Target: a mean nearest-neighbour distance of 2.3908 Å for LiGaSe2 (R3m), within 0.0010 Å, set by thickness of a film with (11-20) faces. Runs use PBE in GPAW. Calculations are available only at 4.1, 6.1, 8.1 and 10.1 Å.

The search begins at 4.1 Å, giving 2.3681 Å. Since the first run, at an extreme setting, came out too low, only the settings on one side remain. Setting 6.1 Å follows and gives 2.3805 Å. The last step went the right way but not far enough, so the next run is at 8.1 Å, further on. It gives 2.3878 Å. The last step fell short in the right direction, so 10.1 Å, further on, comes next: 2.3911 Å. The result is within the tolerance, so the search stops here, after four runs.